This workflow looks for the pressure that brings the density of AlPt (P2_13) to 13.089 g/cm³, allowing a deviation of 0.020 g/cm³, and answers the question with PBEsol calculations in VASP. No runs can be made between the listed settings, which are 0, 2.5, 5 and 7.5 GPa.

At 0 GPa, the starting point, the result is 12.784 g/cm³. The value obtained so far is too low. Because pressure raises the density, the search moves to 2.5 GPa, which gives 12.938 g/cm³. Drawing a straight line through the two most recent results puts the target near 5.0 GPa, so the next run uses the closest available setting, 5 GPa, and obtains 13.086 g/cm³. The value is close enough to the target, and the workflow ends the search at this point.